# Finding the share of Mn replaced by Fe at which MnCoP (Pnma) reaches a target density

To find the share of Mn replaced by Fe that gives MnCoP (Pnma) a density of 7.399 g/cm³ (within 0.020 g/cm³), I ran a series of SevenNet-l3i5 calculations in SevenNet. Of all the settings one might want, only 0, 25, 50, 75 and 100 % can actually be computed.

At 75 % the result is 7.357 g/cm³. The value is below the target. With only one point the direction is unknown, so I tried 25 % next, which gives 7.168 g/cm³. The result got further from the target, so I switched direction and tried 100 %, which gives 7.460 g/cm³. The neighbouring settings 75 % and 100 % give results on either side of 7.399 g/cm³, but both miss the tolerance, and there is nothing in between to try. The better of the two is 75 %, with 7.357 g/cm³. Linear interpolation between them suggests the target would be reached at about 85 %.